## Which of the films that contain lead has the wanted electron affinity

Among 12 films that contain lead, which one has an electron affinity of 3.614 eV (within 0.040 eV)? We compute candidates singly with LDA in GPAW. The calculations start from structures already relaxed with PBE. From earlier calculations we already know the band gap of every candidate. The table collects these values.

| candidate | crystal structure | film | band gap (eV) |
|---|---|---|---|
| SnPbSe2(100) | P4/nmm | 6.5 Å | 0.481 |
| SnPbO2(110) | Imma | 7.9 Å | 1.362 |
| Pb2O3(010) | P2_1/c | 11.5 Å | 0.783 |
| SnPbSeS(11-20) | R3m | 8.5 Å | 0.972 |
| SnPb2SeS2(11-20) | P3m1 | 6.4 Å | 0.497 |
| Pb5Se3S2(110) | C2/m | 4.1 Å | 0.625 |
| Pb2TeSe(11-20) | R-3m | 9.0 Å | 1.001 |
| PbF2(111) | fluorite | 6.9 Å | 4.289 |
| Pb5TeS4(100) | C2/m | 12.4 Å | 0.713 |
| Si3Pb2C5(100) | C2 | 15.0 Å | 0.914 |
| SiGe2Pb(100) | Pmn2_1 | 4.2 Å | 0.410 |
| PbS(001) | rock salt | 12.0 Å | 1.190 |

For films that contain lead, earlier results link a larger band gap mostly to a smaller electron affinity. We pick candidates with this in mind.

SnPbSeS(11-20) comes first. Its electron affinity is 3.828 eV. The result exceeds the target. Next comes SnPbO2(110), whose band gap is larger at 1.362 eV, and it yields 3.560 eV. Fitting a straight line to the last two results places the target at a band gap of about 1.283 eV. PbS(001), at 1.190 eV, is the closest of those left, and its result is 3.614 eV. PbS(001) yields 3.614 eV and meets the target. The search takes three runs.